**Selecting from crystals that contain rhenium by density of states near the Fermi level**

The question is which of 10 crystals that contain rhenium has a density of states near the Fermi level of 0.457 states/eV per atom, within 0.030 states/eV per atom. The density of states near the Fermi level is calculated with PBE in VASP 6.6.1, one candidate at a time.

Already known for each candidate is the mean atomic mass, listed as follows.

| candidate | mean atomic mass (u) |
|---|---|
| Rh3Re (P6_3/mmc) | 123.74 |
| ReMoB2 (I4_1md) | 75.95 |
| Li2ReMoO6 (R-3) | 39.20 |
| MgReAs2 (R3m) | 90.09 |
| ReBC (P6_3mc) | 69.68 |
| LaRe2SiC (Cmcm) | 110.29 |
| ReB2 (P6_3/mmc) | 69.28 |
| Ba2HfReO6 (P4/mmm) | 73.54 |
| Y2Re4SiGeC2 (Amm2) | 104.74 |
| CoRePb2O6 (I4/m) | 75.55 |

In crystals that contain rhenium, as earlier results show, the density of states near the Fermi level mostly rises with the mean atomic mass, being higher where the mean atomic mass is higher, and the choice follows this.

1. For Y2Re4SiGeC2, the first candidate, the density of states near the Fermi level comes out as 0.499 states/eV per atom.
2. Since the result is too high, MgReAs2 is taken next, with its lower mean atomic mass of 90.09 u. It gives 0.949 states/eV per atom.
3. Contrary to the rule of thumb, MgReAs2 lies further from the target, which shows that the mean atomic mass does not decide alone. The search continues. Since the result lies above the target, the next candidate should have a lower mean atomic mass. The choice is Li2ReMoO6 (39.20 u), giving 0.454 states/eV per atom.

With this value inside the tolerance, the search is complete after three runs.